### Share of S replaced by Se as a control on the band gap of WMo3S8 (Imm2)

The aim is to find the share of S replaced by Se at which WMo3S8 (Imm2) attains a band gap of 1.36 eV, to within 0.01 eV. Calculations with evGW0@r2SCAN in VASP provide the answer. The crystal structures rest on a relaxation with r2SCAN+D3(BJ), carried out before the present calculations. We restrict the runs to 0, 12.5, 50 and 75 %, and no intermediate settings are computed.

We begin at 50 % and obtain 1.34 eV. The first value is too low, but the way up is not yet clear. A run at 75 % gives 1.29 eV. The direction of the last step is wrong. A run at 0 %, on the opposite side, gives 1.43 eV. Since the runs at 0 % and 50 % bracket the target, we try 12.5 %, which lies between them, and obtain 1.41 eV. Between the adjacent settings 12.5 % and 50 %, the result passes through 1.36 eV, but neither setting comes within the tolerance. Of the two, 50 % lies closer, giving 1.34 eV. Interpolating linearly, the target corresponds to roughly 39 %.